# Share of Se replaced by S as a control on the volume per atom of GeSe2 (Ibam)

The task: find the share of Se replaced by S at which GeSe2 (Ibam) has a volume per atom of 25.19 Å³, within 0.10 Å³. We calculate with PBE+D3(BJ) in VASP 6.6.1. Here the calculation accepts only a few settings, namely 0, 25, 50, 75 and 100 %.

We begin at 75 %, which gives 26.11 Å³. That is too high, and one run does not show which way to go, so we try 25 %. It gives 27.53 Å³. That moves us away from the target. We turn round and run at 100 %, which gives 25.25 Å³. We are now within the tolerance, so no further run is needed. The search takes three runs in total.

Here are all the runs from this section, in the order we carried them out.

| share replaced (%) | volume per atom (Å³) |
|---|---|
| 75 | 26.11 |
| 25 | 27.53 |
| 100 | 25.25 |